To find a band gap of 1.50 eV within 0.20 eV among 16 crystals that contain aluminium, candidates are calculated one at a time with RPBE in GPAW. All crystal structures were relaxed beforehand with PBE. The mean atomic mass of each candidate is already known:

| candidate | mean atomic mass (u) |
|---|---|
| AlIn3P4 (P-43m) | 61.92 |
| AlGaIn4As3P3 (Cm) | 72.81 |
| AlCuTe2 (I-42d) | 86.43 |
| AlGaCd3SnO8 (Cm) | 48.62 |
| Al3AsP2 (Pmn2_1) | 36.30 |
| Hf8AlGa3 (P422) | 138.67 |
| ZnAl2Ga2CdO8 (C2/m) | 35.66 |
| Al6Co2Ni3Cu (Cm) | 43.28 |
| AlGa2Sb3 (P3m1) | 88.62 |
| Al2Cu5Ag (Amm2) | 59.95 |
| Al9Ir2 (P2_1/c) | 57.03 |
| YAl5N6 (P3m1) | 25.65 |
| GaAlN2 (P3m1) | 31.18 |
| Al2NiCu (Cm) | 44.05 |
| YScAl2O6 (R32) | 28.38 |
| AlN (wurtzite) | 20.49 |

Among crystals that contain aluminium, a higher mean atomic mass has mostly gone with a smaller band gap in earlier results. The choice is guided by this.

The search begins with ZnAl2Ga2CdO8, with a band gap of 1.71 eV.

Too high. The next candidate has a higher mean atomic mass: Al6Co2Ni3Cu, at 43.28 u, gives 0.00 eV.

From the last two results, a straight line suggests a mean atomic mass of about 36.60 u. Al3AsP2, with 36.30 u, is nearest among the rest and gives 1.38 eV.

This crystal matches the target of 1.50 eV within tolerance and is the one sought, found after three runs.